**Selecting from crystals that contain scandium by their minimum direct gap**

Here we search among 15 crystals that contain scandium for one with a minimum direct gap of 3.2 eV, within 0.1 eV. Each candidate is calculated in turn with AM05 in VASP 6.6.1. We took the crystal structures as relaxed beforehand with PBEsol. For every candidate we already know the mean atomic mass, given in the following table.

```
candidate	mean atomic mass (u)
Sc4AlGaIn4N10 (Pm)	43.79
Sc3Ga2InN6 (P3m1)	39.43
ScGaN2 (P3m1)	35.67
ScAlGa4In2Se12 (P1)	76.41
LuScSi2O7 (C2)	35.28
Y3ScGa2N6 (Cm)	44.60
ScAl3Ga2N6 (Cm)	29.12
ScAl2N3 (P6_3mc)	23.49
Sc2AlBN4 (Cm)	22.97
ScAlO3 (R3c)	23.99
ScZnInO4 (R3m)	41.31
SrSc2HfO6 (R32)	45.20
ScAlGa4In2O12 (P1)	38.62
ScAlInN3 (P3m1)	38.13
K3ScF6 (Fm-3m)	27.62
```

Earlier results for crystals that contain scandium show that those with a higher mean atomic mass mostly have a smaller minimum direct gap, and we use this to guide the choice.

1. For the first candidate, ScAlGa4In2O12, the calculation gives 2.2 eV.
2. The value is too low. ScAl3Ga2N6 has a lower mean atomic mass, namely 29.12 u, so it comes next, giving 3.2 eV.

This crystal meets the target of 3.2 eV within the tolerance, which ends the search after two runs.